# Searching among crystals of space group Pm-3m for a set value of density of states near the Fermi level

Among 9 crystals of space group Pm-3m, which one has a density of states near the Fermi level of 0.391 states/eV per atom? The tolerance is 0.040 states/eV per atom. Candidates are calculated one after another with r2SCAN in the unnamed plane-wave code. Earlier calculations give the volume per atom for every candidate. The following table lists them.

| candidate | volume per atom (Å³) |
|---|---|
| Ta3AlC | 15.6 |
| Ba3MgO | 35.0 |
| Zr4C3N | 12.8 |
| Sc3AgN | 17.3 |
| Ti4CN3 | 9.6 |
| Ti4BN3 | 9.9 |
| Y3AlO | 21.0 |
| LaRh3B | 15.4 |
| Zr3TiN4 | 11.5 |

Within crystals of space group Pm-3m, the volumes per atom and densities of states near the Fermi level from earlier results mostly rise together. A larger volume per atom thus points to a higher density of states near the Fermi level. This guides which candidate is tried next. First, Ti4BN3 is calculated. The result is 0.344 states/eV per atom. This is too low. A crystal with a larger volume per atom is next: Zr3TiN4, with 11.5 Å³. It gives 0.392 states/eV per atom. This crystal meets the requirement. The search ends after two runs.